A target volume per atom among crystals that contain mercury

Among 15 crystals that contain mercury, one with a volume per atom of 11.796 Å³ is sought, within 0.400 Å³. The candidates are calculated one by one with LDA in SIESTA 5.4.2. The mean atomic mass is already known for each candidate. It is listed below.

| candidate | mean atomic mass (u) |
|---|---|
| Mg2CdHg2S5 (I-4m2) | 72.2 |
| Cd3Hg2S5 (I-4m2) | 89.9 |
| Hg6SeS5 (P3m1) | 120.2 |
| ZnCdHgSe3 (P3m1) | 102.5 |
| Zn4Hg2Te3Se3 (P3m1) | 106.9 |
| ZnHg2Te2Se (Imm2) | 133.5 |
| MgCdHg3Te5 (Imm2) | 137.6 |
| Mg5HgO6 (P-6m2) | 34.8 |
| Cd3Hg2Se5 (I-4m2) | 113.3 |
| CdHgSeS (R3m) | 106.0 |
| Ga2HgSe4 (I-4) | 93.7 |
| ZnCd2HgS4 (Pc) | 77.4 |
| Hg4TeSe2S (Cm) | 140.0 |
| ZnCdHg2Te4 (P-42m) | 136.2 |
| HgPbSe2 (P-6m2) | 141.4 |

Earlier results for crystals that contain mercury show a trend. Those with a higher mean atomic mass mostly have a larger volume per atom. This trend guides the choice of candidates.

The first crystal tried is Hg4TeSe2S, with a volume per atom of 28.631 Å³. The value is too high. The next crystal, Mg2CdHg2S5, has a lower mean atomic mass of 72.2 u. The result is 23.813 Å³. This is too high. So a crystal with a lower mean atomic mass is next: Mg5HgO6, with 34.8 u. It gives 12.073 Å³. This matches the target of 11.796 Å³ within the tolerance. The search ends with this crystal.